Target for Si3Ge3N8 (Pm): mean nearest-neighbour distance of 1.7921 Å, tolerance 0.0030 Å. The setting varied is share of Ge replaced by Zr. Calculations use PBE in VASP. We can compute at 0, 33.3, 66.7 and 100 %, and at no setting in between.

Run 1: 66.7 %, result 1.8096 Å. Result too high, direction unknown. At 100 %: 1.8344 Å. Drawing a line through the last two results gives about 43 %. At 33.3 % the result is 1.7901 Å. Close enough to the target of 1.7921 Å. Search finished.